MACE-MPA-0 calculations in MACE are used to find the share of Ge replaced by Si at which Ge (diamond) has a volume per atom of 20.71 Å³, to within 0.10 Å³. The available settings are 0, 25, 62.5, 87.5 and 100 %, and no runs can be made at other values.

First run at 62.5 %: 21.38 Å³. Too high. One run does not show which way to go, so a second run is made at 25 %: 22.44 Å³.

The last two points put the target near 86 % on a straight line. Run at 87.5 %, the nearest available, gives 20.76 Å³. Within tolerance at 87.5 % (20.76 Å³). Total: three runs.

The full set of runs follows, in order of execution.

```
share replaced (%)  volume per atom (Å³)
62.5                               21.38
25                                 22.44
87.5                               20.76
```